# Search for the biaxial strain in the (001) plane that sets the band gap of Ba3TiAl2O8 (Cm)

This section searches for the biaxial strain in the (001) plane that gives Ba3TiAl2O8 (Cm) a band gap of 2.75 eV, with a tolerance of 0.01 eV. All runs use r2SCAN, as implemented in Quantum ESPRESSO. The geometries were taken from an earlier relaxation with PBEsol. Calculations are available only at -1, -0.5, 0, +0.5 and +1 %.

The search begins at 0 %, with a result of 2.78 eV.

The result is too high. With only one point the direction is unknown, so the next run is at −0.5 %, giving 2.75 eV.

This meets the target of 2.75 eV within the tolerance, and no further runs are needed.